## K2PtBr6 (P4/mnc): finding the biaxial strain in the (001) plane that gives the wanted minimum direct gap

At which biaxial strain in the (001) plane does the minimum direct gap of K2PtBr6 (P4/mnc) come to 1.25 eV, within 0.01 eV? We run PBEsol calculations in VASP to find out. At present the workflow accepts just the settings 0, +0.75, +1.5 and +2.25 %.

The first run, at +1.5 %, gives 1.28 eV. Too high so far. To learn which way to go, we add a run at 0 %, which gives 1.36 eV. A linear estimate from the last two runs puts the target near +2.06 %. We run the nearest available setting, +2.25 %, and get 1.23 eV. Between +1.5 % and +2.25 %, which sit next to each other among the available settings, the result crosses 1.25 eV without either run landing within the tolerance. The search reports +2.25 % as the closest, at 1.23 eV. Linear interpolation gives about +1.95 %.